The task is to find which of 13 crystals of two elements has a Debye temperature of 278.15 K, within 10.00 K. The Debye temperature is calculated with EAM in LAMMPS, one candidate at a time. The table below lists the mean nearest-neighbour distance of each candidate, as known from earlier calculations.

```
candidate	mean nearest-neighbour distance (Å)
W2Mo5 (R-3m)	2.7252
FePd (NiAs type)	2.6577
Fe5Co2 (Fmmm)	2.4580
Fe3Pt (Cu3Au type)	2.5650
Co5Cu3 (P-6m2)	2.5106
Mg2Ag5 (C2/m)	2.9343
Fe3Pd (P-6m2)	2.5700
Ag5Au4 (I4/mmm)	2.8271
TiMo6 (Fmmm)	2.7185
CoAg3 (Pmmm)	2.7494
CoCu (WC type)	2.5201
Au5Mo (P-3m1)	2.7715
Cu3Pb (R-3m)	2.6040
```

Within crystals of two elements, earlier results show a larger mean nearest-neighbour distance mostly paired with a lower Debye temperature, and this is what guides the choice here.

The search starts with CoCu. Its Debye temperature is 387.34 K. This is too high, so the next candidate should have a larger mean nearest-neighbour distance: FePd, with a mean nearest-neighbour distance of 2.6577 Å. It gives 303.74 K. A straight line through the last two results puts the target at a mean nearest-neighbour distance of about 2.6998 Å. Of the remaining candidates, TiMo6 comes nearest, at 2.7185 Å, and it gives 444.87 K. Against expectation, TiMo6 ends up further from the target. The mean nearest-neighbour distance is a guide, not a law, and the search continues. Since the value is too high, the next candidate is Mg2Ag5, with a larger mean nearest-neighbour distance of 2.9343 Å. Its result is 201.03 K. The two latest results, taken on a straight line, point to a mean nearest-neighbour distance of roughly 2.8660 Å. We choose Ag5Au4, whose mean nearest-neighbour distance of 2.8271 Å is the nearest remaining, and obtain 196.45 K. With Ag5Au4 the value moved the wrong way. The mean nearest-neighbour distance guides the search, but it does not decide everything, and we carry on. To bring the value up, we move to a smaller mean nearest-neighbour distance and take CoAg3, at 2.7494 Å. The calculation gives 274.38 K. This crystal satisfies the search, which ends here after six runs.